### Finding the pressure that gives AuBiCl4 (Cmmm) a chosen density

We want the density of AuBiCl4 (Cmmm) at 5.634 g/cm³, within 0.040 g/cm³. Calculations with r2SCAN+D3(BJ) in the unnamed plane-wave code tell us which pressure achieves this. The answer has to come from a fixed set of settings, because runs are possible only at 0, 1.5, 3 and 6 GPa.

The first run, at 0 GPa, gives 5.305 g/cm³. The value so far is too low. Since pressure raises the density, we move to 3 GPa, which gives 5.752 g/cm³. The target lies between the results at 0 GPa and 3 GPa, so we run next at 1.5 GPa, between the two. It gives 5.563 g/cm³. Settings 1.5 GPa and 3 GPa are neighbours, and their results bracket 5.634 g/cm³. Neither result is close enough. We report 1.5 GPa as the closest, at 5.563 g/cm³, and a linear interpolation puts the target near 2.1 GPa.

All runs from the steps above appear below, listed in the order we made them.

```
pressure (GPa)  density (g/cm³)
0                         5.305
3                         5.752
1.5                       5.563
```